At which share of Al replaced by In does the lattice parameter a of AlN (rock salt) come to 4.530 Å, within a tolerance of 0.030 Å? This is established through calculations with PET-MAD-S 1.6 using UPET. For this purpose, computations are limited to the values 0, 25, 50, 75 and 100 %.

At 25 %, the first run produces a value of 4.238 Å. The result lies below the target. Since one run alone does not show which way to go, a further calculation follows at 0 %. It yields 4.039 Å. According to a linear estimate from the last two runs, the target lies at about 62 %. The calculation is carried out at 50 %, the nearest available setting, and produces 4.397 Å. The last two runs, joined by a straight line, indicate the target at roughly 69 %. The closest setting that can be used is 75 %, where the result is 4.535 Å. With this result the target of 4.530 Å is met within the tolerance, and the search is complete.